Which of these 10 crystals of space group Cm that contain arsenic has a formation energy of −0.131 eV/atom, within 0.020 eV/atom? We find out by running LDA in CP2K 2026.2 on one candidate at a time. Earlier calculations already give the mean nearest-neighbour distance of each candidate, so we list them here.

| candidate | mean nearest-neighbour distance (Å) |
|---|---|
| Ga4AsN3 | 2.01 |
| Ga7As2P3N2 | 2.18 |
| Al2InSb2As | 2.55 |
| Al2Ga4SbAs2P3 | 2.38 |
| Al3Ga2As2N3 | 2.09 |
| Ga3AsP2 | 2.35 |
| In7As2P3N2 | 2.38 |
| Ga3In3Sb5As | 2.60 |
| Al7As2P3N2 | 2.15 |
| Al2In4AsPN4 | 2.07 |

We lean on a trend from earlier results. In crystals of space group Cm that contain arsenic, the ones with a larger mean nearest-neighbour distance mostly show a higher formation energy, and that tells us where to look.

We try Al2InSb2As first and find −0.227 eV/atom. That lands too low. We choose Ga3In3Sb5As, which has a larger mean nearest-neighbour distance of 2.60 Å, and get −0.135 eV/atom. This crystal fits −0.131 eV/atom, and the search ends here after two runs.